Finding the biaxial strain in the (001) plane that gives CoNi2RuSi8 (P2/m) a chosen volume per atom

At what biaxial strain in the (001) plane does the volume per atom of CoNi2RuSi8 (P2/m) reach 12.71 Å³, to within 0.02 Å³? We answer this with calculations using LDA in the unnamed plane-wave code. We can carry out runs at -3, -2, -1 and 0 % and at no other settings.

The search opens with a run at 0 %, which gives 13.00 Å³.

So far the value is too high. Physics gives a clear hint here: stretching a crystal usually gives it more volume. Following that hint, we move to -1 % and obtain 12.85 Å³.

Drawing a straight line through the last two results, we expect the target at roughly -1.9 %. We run at -2 %, the closest available setting, and obtain 12.72 Å³.

That is close enough to the target of 12.71 Å³, so we stop.